**Finding the strain along [001] under uniaxial stress that gives InN (rock salt) the wanted density**

The question is at which strain along [001] under uniaxial stress the density of InN (rock salt) reaches 8.329 g/cm³, within 0.005 g/cm³. I answered it with PBEsol calculations in SIESTA. The calculations can only be done at -1.6, -0.8, 0, +0.8 and +1.6 %. Any answer has to come from that set.

Starting at 0 %, the result is 8.300 g/cm³.

The current value is too low, and stretching a crystal usually lowers its density. That makes -0.8 % the sensible next step. It gave 8.327 g/cm³. Good enough, as it's inside the tolerance, and the search ends there.